**Searching crystals with the Heusler structure that contain tin for a wanted lattice parameter a**

This entry records a search among 9 crystals with the Heusler structure that contain tin for a lattice parameter a of 6.392 Å, within 0.010 Å. I run r2SCAN in VASP for one candidate at a time.

The candidates and their mean atomic masses, which are already known:

| candidate | mean atomic mass (u) |
|---|---|
| LuRu2Sn | 123.95 |
| AgPd2Sn | 109.86 |
| NiPd2Sn | 97.56 |
| AuPd2Sn | 132.13 |
| ZrRu2Sn | 103.02 |
| CoAg2Sn | 98.35 |
| CuPd2Sn | 98.77 |
| Ni2CuSn | 74.91 |
| MnPd2Sn | 96.62 |

I rely on a trend seen in earlier results for crystals with the Heusler structure that contain tin: those with a higher mean atomic mass mostly have a larger lattice parameter a. I start with AuPd2Sn, which gives 6.465 Å. Too high, so I move to a lower mean atomic mass and pick LuRu2Sn (123.95 u). The result is 6.508 Å. With LuRu2Sn the value went the wrong way, contrary to the rule of thumb. The mean atomic mass alone does not decide it, and I go on. To bring the value down I go to a lower mean atomic mass: AgPd2Sn at 109.86 u gives 6.449 Å. The last two results define a straight line that reaches the target at a mean atomic mass of about 96.25 u. Of the candidates not yet calculated, MnPd2Sn (96.62 u) is closest, and its result is 6.396 Å. I stopped here, since this crystal fits the target of 6.392 Å.